One candidate at a time, the shear modulus is calculated with SevenNet-l3i5 in SevenNet until one of 13 crystals of 5 elements gives 12 GPa within 3 GPa. Mean nearest-neighbour distance of each candidate, from earlier calculations:

```
candidate       structure  mean nearest-neighbour distance (Å)
ZrHfTi2N4O2            P1                                 1.97
Cd4Si3GeAs4P4          P1                                 2.39
RbK2Ti3P3Br6        P-62m                                 2.67
YSc4Al2InN8            Pm                                 2.15
Sr2Ti2P2OF2        I4/mmm                                 2.38
ZrHfTi2VN5           Imm2                                 2.15
Ba6Na2BiSbO12         R-3                                 2.30
ScZr3HfAlN2          P3m1                                 2.46
LaYTaNbO8              P2                                 2.01
Al2GaCd3Bi3Te3         Cm                                 2.78
Ga4In2Sb4AsP           Pm                                 2.58
HfSiGe2N4O2            P1                                 1.77
Zn2AlInP2S2           R3m                                 2.38
```

For crystals of 5 elements, mean nearest-neighbour distance and shear modulus have mostly moved in opposite directions in earlier results: a larger mean nearest-neighbour distance, a lower shear modulus. Candidates are picked accordingly.

First run on Ga4In2Sb4AsP: 20 GPa. A larger mean nearest-neighbour distance should lower the result. Candidate RbK2Ti3P3Br6 (2.67 Å) gives 10 GPa. The target was 12 GPa, and this crystal meets it. Search stopped after two runs.